Among 8 indium-doped crystals, the aim is to find a crystal with a substitution energy of 7.76 eV, within 0.20 eV. The calculations use rVV10 in the unnamed code and treat one candidate at a time.

The table below collects the distance to the site's neighbours of the candidates, as found in earlier calculations.

```
candidate  crystal structure                      defect  mean distance to neighbours (Å)
Sc2Ge2Te5              P-3m1  In-doped, cell of 36 atoms                            3.127
ZrSnTe4                P-3m1  In-doped, cell of 24 atoms                            2.992
NbS2                P6_3/mmc  In-doped, cell of 24 atoms                            2.641
SiS2                  P2_1/c  In-doped, cell of 36 atoms                            2.496
Ge3Bi2Te6                 Cm  In-doped, cell of 33 atoms                            3.025
ZrSeS                     Cm  In-doped, cell of 36 atoms                            2.752
MoO3                  P2_1/m  In-doped, cell of 32 atoms                            2.126
GeSnSeS                   Pm  In-doped, cell of 32 atoms                            2.758
```

Since earlier results for indium-doped crystals show that those with a larger distance to the site's neighbours mostly have a lower substitution energy, the distance to the site's neighbours of each candidate offered a guide to where its substitution energy would lie.

For the first candidate, In-doped ZrSnTe4, the calculated substitution energy is -0.06 eV. The result is too low. Turning to a smaller distance to the site's neighbours, the next candidate is In-doped SiS2 (2.496 Å), which gives 1.93 eV. The result lies below the target. The next candidate therefore has a smaller distance to the site's neighbours: In-doped MoO3, at 2.126 Å, which gives 7.67 eV. This result, 7.67 eV for In-doped MoO3, lies within the tolerance, and the search ends after three runs.